Among 10 crystals that contain gallium, we look for one whose band gap is 1.12 eV, give or take 0.10 eV, using PW91 in SIESTA 5.4.2 to calculate one candidate after another.

The table shows the volume per atom for every candidate, taken from earlier calculations.

```
candidate,volume per atom (Å³)
Ga3In2As5 (R3m),26.5
Ga2AsP (P-4m2),22.7
Mg2Ga3InO8 (R-3m),11.6
Al4Ga3Sb5As2 (R3m),28.6
GaInAsN (R3m),20.2
MgScGaSnN4 (Pm),14.0
GaInSbP (Pmm2),28.6
GaAs (zinc blende),24.2
CaGaGeH (P3m1),18.0
Al3GaO6 (Cm),10.1
```

Among crystals that contain gallium, a larger volume per atom has mostly gone with a smaller band gap in earlier results, and the search uses this to pick candidates. The search starts with GaAs, whose band gap turns out to be 0.00 eV. The result lies below the target. We move to a crystal with a smaller volume per atom, CaGaGeH (18.0 Å³), and get 0.60 eV. A straight line through the last two results puts the target at a volume per atom of about 12.6 Å³. Of the crystals left, Mg2Ga3InO8 comes nearest, at 11.6 Å³, and gives 2.38 eV. If the last two results are joined by a straight line, the target falls at a volume per atom of roughly 16.1 Å³. Of the remaining crystals, MgScGaSnN4 (14.0 Å³) is nearest, and it yields 1.12 eV. This time the value, 1.12 eV for MgScGaSnN4, lies within tolerance, so the search stops after four runs.